**Finding the volume per atom that gives Be2C (antifluorite) a set pressure**

Find, with r2SCAN in the unnamed plane-wave code, the volume per atom that gives Be2C (antifluorite) a pressure of 2.2 GPa within 0.4 GPa. The calculations can be run at 6.302, 6.427, 6.521, 6.597, 6.63, 6.659, 6.723, 6.833, 6.925 and 7.127 Å³ and at no other setting.

At 6.427 Å³: 10.1 GPa. Because a smaller volume means a higher pressure, a value that is too high calls for 6.521 Å³. Result: 6.6 GPa. Drawing a straight line through the last two results gives roughly 6.639 Å³. The closest setting, 6.63 Å³, yields 3.0 GPa. A linear estimate puts the target at about 6.654 Å³, so 6.659 Å³ is next and gives 2.0 GPa. This matches 2.2 GPa within the tolerance. The search ends after four runs.